The aim of this numerical experiment is to find the strain along [001] under uniaxial stress at which the transverse strain of Na2MoO4 (spinel) reaches 0.27 %, within 0.03 %, using PET-OMat-S calculations in UPET 0.3.1. Only the settings -1, -0.5, +0.5 and +1 % are admissible in the runs, which means that the search proceeds over these values alone.

The search opens with a run at −0.5 %, which gives 0.13 %.

As the current result is too low and a crystal that is stretched in one direction usually shrinks across it, the search continues on the side this indicates, with −1 %. That run gives 0.26 %. After two runs, the setting −1 % gives 0.26 % and so meets the target of 0.27 %.